# Search among crystals that contain caesium for a given band gap

Among 12 crystals that contain caesium, a crystal with a band gap of 3.770 eV ± 0.400 eV is sought. Candidates are calculated one by one with G0W0@PBE in VASP. The calculations used structures previously relaxed with PBEsol.

Candidates and their known mean atomic mass:

| candidate | mean atomic mass (u) |
|---|---|
| Cs2PtCl6 (Fm-3m) | 74.8 |
| Cs2BaSnI6 (P4/m) | 128.3 |
| Cs2ZrF6 (P-3m1) | 52.3 |
| Cs2SnBr3Cl3 (Fmm2) | 81.2 |
| CsNaH2O2 (Pm) | 31.7 |
| CsCaF3 (cubic perovskite) | 46.0 |
| CsBrO3 (R3m) | 52.2 |
| CsF (rock salt) | 76.0 |
| Cs2TiF6 (P-3m1) | 47.5 |
| CsGeI2Br (P4/mmm) | 107.8 |
| CsH (rock salt) | 67.0 |
| Cs2O (R-3m) | 93.9 |

Among crystals that contain caesium, a higher mean atomic mass mostly goes with a smaller band gap, according to earlier results. The choice of the next candidate follows this trend.

1. First, CsF is calculated, giving 8.302 eV.
2. The result is too high. CsGeI2Br, with a higher mean atomic mass of 107.8 u, follows and gives 0.710 eV.
3. The straight line through the two latest results reaches the target near a mean atomic mass of 95.0 u. The nearest candidate left is Cs2O, at 93.9 u, which gives 1.657 eV.
4. Too low. Moving to a lower mean atomic mass, Cs2SnBr3Cl3 (81.2 u) is calculated next and gives 3.876 eV.

This is within the tolerance of the target, so this crystal is the one sought.